Finding the biaxial strain in the (010) plane that gives Sc2SiGeO7 (Cm) a chosen effective electron mass

The aim of this experiment is to find the biaxial strain in the (010) plane at which Sc2SiGeO7 (Cm) has an effective electron mass of 2.38 mₑ, with a tolerance of 0.01 mₑ. The runs use PBE in GPAW. We can perform runs at 0, +0.8, +1.6 and +2.4 %, but at no other settings.

A first calculation at +1.6 % returns 2.52 mₑ. The value lies above the target, and a single point does not tell the direction, so we try +2.4 % next and obtain 2.63 mₑ. A straight line through the last two runs reaches the target at about +0.58 %. The nearest available setting is +0.8 %, which gives 2.44 mₑ. A linear estimate from the last two points puts the target near +0.29 %, so the run is made at 0 %, the closest setting available, and gives 2.38 mₑ. That is within the tolerance, and no further run is needed.